**Dependence of the minimum direct gap of MgO (rock salt) on shear strain between [110] and [001]**

At which shear strain between [110] and [001] does the minimum direct gap of MgO (rock salt) come to 7.01 eV, within a tolerance of 0.02 eV? This is established through calculations with G0W0@PBE using ABINIT 10.8.3. Prior to these calculations, the structures were relaxed with PBEsol. The set of permitted settings comprises 0, +1.5, +3 and +4.5 % and nothing beyond these.

A first calculation is carried out at 0 % and returns 7.17 eV. Because the initial run employed an extreme setting and its result exceeded the target, the search can continue in one direction only. The setting +3 % is taken next and yields 7.04 eV. The last step went in the right direction but not far enough. The next run is therefore made at +4.5 %, further along, and gives 6.96 eV. The search ends without a setting that meets the tolerance. The target of 7.01 eV falls between the values obtained for +3 % and +4.5 %, two neighbouring settings, and the nearer result is that of +3 %, namely 7.04 eV. Interpolating linearly between them gives an estimate of about +3.6 %.